This search runs through 9 crystals that contain lead to find a bulk modulus of 89 GPa, allowing 5 GPa. Calculations with LDA in the unnamed plane-wave code are done for one crystal at a time.

Earlier calculations provide the following formation energy for the candidates.

```
candidate   structure  formation energy (eV/atom)
Sc2CoPb        P4/mmm                     −0.4087
GeSnPb2Se4     P4/mmm                     −0.3846
HfTi2Pb3O9         Cm                     −2.6844
TiRuPb2O6      P4/mmm                     −1.9489
HfSnPb2O6        C2/m                     −2.2659
Pb4ICl7            Pm                     −1.2844
PbS         rock salt                     −0.6222
Ag2GePbO4       P-3m1                     −0.7897
CaSn2PbO6      P4/mmm                     −2.0270
```

In earlier results for crystals that contain lead, the formation energy and the bulk modulus mostly move in opposite directions: a higher formation energy comes with a lower bulk modulus. The search uses this.

Starting with HfTi2Pb3O9, the result is 127 GPa. This is too high, so a crystal with a higher formation energy is next: CaSn2PbO6, with −2.0270 eV/atom. It gives 177 GPa. The rule of thumb fails for CaSn2PbO6, whose result moved away from the target. The formation energy is therefore only a partial guide, and the search continues. Since the value is too high, the search moves to a higher formation energy. Ag2GePbO4, with −0.7897 eV/atom, gives 108 GPa. By a linear estimate from the last two results, the target corresponds to a formation energy near −0.4490 eV/atom. Sc2CoPb, with −0.4087 eV/atom, is the closest remaining candidate and gives 87 GPa. The search is complete. This crystal is the one that was looked for.